## NbWO4 (Cmmm): setting the density by adjusting the strain along [010] under uniaxial stress

You wanted to know what strain along [010] under uniaxial stress brings the density of NbWO4 (Cmmm) to 8.356 g/cm³, give or take 0.008 g/cm³. I ran PET-OMAD-S calculations in UPET to find out. The calculations can only be run at -0.8, 0, +0.8 and +1.6 %.

A first calculation at 0 % came out at 8.332 g/cm³.
So far the value had come out too low. As stretching a crystal usually lowers its density, the sensible next step was −0.8 %, and that run gave 8.374 g/cm³.
None of the available settings gets within the tolerance. The target of 8.356 g/cm³ sits between the results for −0.8 % and 0 %, adjacent settings, and the better of them is −0.8 % with 8.374 g/cm³. A linear interpolation suggests the target would be reached at about −0.46 %.